**Search among crystals of space group R-3m that contain oxygen for a given mean nearest-neighbour distance**

We seek, among 14 crystals of space group R-3m that contain oxygen, one whose mean nearest-neighbour distance is 1.943 Å within 0.020 Å, calculating the mean nearest-neighbour distance of one candidate at a time with r2SCAN in GPAW.

Candidates and their known mean atomic mass:

| candidate | mean atomic mass (u) |
|---|---|
| MgGeO2 | 32.23 |
| Ti3Zn2O8 | 30.95 |
| PtSnO2 | 86.45 |
| YCuO2 | 46.11 |
| Li4NiRu3O8 | 32.35 |
| NaRhO2 | 39.47 |
| NaCoO2 | 28.48 |
| SrHgO2 | 80.05 |
| NaTlO2 | 64.84 |
| Cs2O | 93.94 |
| K2SrC2O6 | 25.98 |
| BaHgO2 | 92.48 |
| ZrHfO4 | 55.62 |
| TiRuBi2O6 | 66.29 |

The choice is guided by earlier results for crystals of space group R-3m that contain oxygen, in which those with a higher mean atomic mass mostly also have a larger mean nearest-neighbour distance. First, SrHgO2. Result: 2.111 Å. The result exceeds the target. Next: NaTlO2, whose mean atomic mass is lower (64.84 u). Result: 2.340 Å. Result for NaTlO2: further from the target, against expectation from mean atomic mass. The search continues nonetheless. Since the last result is too high, the next candidate has a lower mean atomic mass: K2SrC2O6, at 25.98 u, giving 1.685 Å. Linear estimate from the last two results: mean atomic mass about 41.29 u. Closest remaining candidate: NaRhO2, at 39.47 u. Result: 2.155 Å. A straight line through the last two results puts the target at a mean atomic mass of about 33.39 u. Nearest among those left: Li4NiRu3O8 (32.35 u), which gives 2.072 Å. Above the target, so the choice moves to a lower mean atomic mass. Ti3Zn2O8 (30.95 u) gives 1.948 Å. The target is 1.943 Å, and this crystal meets it. Total: six runs.